Finding the pressure that gives Ti6GaSb (P-6m2) the wanted density

Task: find the pressure at which the density of Ti6GaSb (P-6m2) reaches 6.12 g/cm³, within 0.02 g/cm³. Each trial is a PBE calculation in GPAW. You may choose from 0, 2.5, 5, 7.5 and 10 GPa, and no other settings are possible.

We start at 0 GPa and obtain 5.80 g/cm³. So far the result is too low, and it is known that pressure raises the density. The search therefore continues with 2.5 GPa and obtains 5.92 g/cm³. A straight line through the last two runs reaches the target at about 6.7 GPa. The nearest available setting is 7.5 GPa, which gives 6.13 g/cm³. This result lies within the tolerance, and the search ends here.